**Selection by minimum direct gap among crystals of 5 elements**

Which of 9 crystals of 5 elements has a minimum direct gap of 3.7 eV, within 0.1 eV? The minimum direct gap is calculated with PBE+D3(BJ) in CP2K, one candidate at a time. The structures used here are those relaxed with r2SCAN.

Already known for all candidates is the mean atomic mass:

| candidate | mean atomic mass (u) |
|---|---|
| GeP2H5CI3 (Amm2) | 44 |
| CaH2CClO3 (C2/m) | 17 |
| Si3GeSeN4O (P1) | 31 |
| SnP2H5CI3 (Amm2) | 48 |
| Mg2ZnCd2HgTe6 (C2) | 109 |
| Ba3SrH6Se12N2 (P-6) | 62 |
| Na2H3CO4F (P2_1/m) | 13 |
| Li4Cd2GeSnS8 (Pm) | 44 |
| PbP2H5CI3 (Amm2) | 56 |

For crystals of 5 elements, earlier results link a higher mean atomic mass mostly to a smaller minimum direct gap. The search uses this to choose candidates. Starting with Na2H3CO4F gives 5.3 eV. The result is too high, so GeP2H5CI3 follows, with a higher mean atomic mass of 44 u. It yields 1.0 eV. A straight line through the last two points calls for a mean atomic mass of about 25 u. Si3GeSeN4O, whose mean atomic mass is 31 u, comes nearest and gives 3.7 eV. The value falls inside the tolerance, so the search stops with this crystal.